The question is which of 11 films that contain gallium has an ionisation energy of 4.890 eV, within 0.060 eV. The ionisation energy is calculated with PBE in SIESTA 5.4.2, one candidate at a time.

Values of the mean nearest-neighbour distance from earlier calculations are available for all candidates and are shown below.

| candidate | crystal structure | film | mean nearest-neighbour distance (Å) |
|---|---|---|---|
| Ga2SbP(11-20) | P3m1 | 6.2 Å | 2.462 |
| Y2ScGaN4(11-20) | – | 8 Å, Ga at the surface | 2.064 |
| GaInN2(11-20) | – | 7 Å, Ga at the surface | 1.965 |
| Ga2PN(11-20) | R3m | 5.3 Å | 2.049 |
| AlGaSbP(11-20) | R3m | 8.3 Å | 2.461 |
| AlGaO3(100) | C2/m | 5.9 Å | 1.833 |
| Ga2BiSb(110) | I-42d | 4.5 Å | 2.703 |
| GaSb(110) | – | 13 Å, Sb at the surface | 2.692 |
| GaN(10-10) | wurtzite | 5.5 Å | 1.874 |
| AlGaSbAs(11-20) | P3m1 | 4.2 Å | 2.507 |
| AlGaAsN(11-20) | P3m1 | 7.2 Å | 2.029 |

Earlier results for films that contain gallium show that those with a larger mean nearest-neighbour distance mostly have a lower ionisation energy, and this guides the choice of candidates.

The calculation for Ga2PN(11-20), the first candidate, yields an ionisation energy of 5.088 eV. That is too high, so a crystal with a larger mean nearest-neighbour distance is chosen next: AlGaSbP(11-20), whose mean nearest-neighbour distance is 2.461 Å. It gives 4.856 eV. This result lies within the tolerance, and the crystal is the one sought.